## The shortest interatomic distance of Y (hcp) as a function of shear strain ε_xz: locating a target value

The aim here is to find the shear strain ε_xz at which the shortest interatomic distance of Y (hcp) comes to 3.507 Å, within 0.003 Å. Each step is a PBE calculation run in the unnamed code. Since calculations could be done at 0, +0.29, +0.57, +0.86, +1.14, +1.43, +1.71 and +2 % only, the question must be answered among these values.

We begin at 0 % and obtain 3.546 Å.

The first run used a setting at the end of the available range, and its result was too high. Only settings on one side therefore remain, and the next to try is +0.57 %, which gives 3.530 Å.

Fitting a straight line to the last two runs puts the target at about +1.39 %. We take +1.43 %, as close as we can get, and find 3.505 Å.

That is close enough to 3.507 Å, and the search stops after three runs.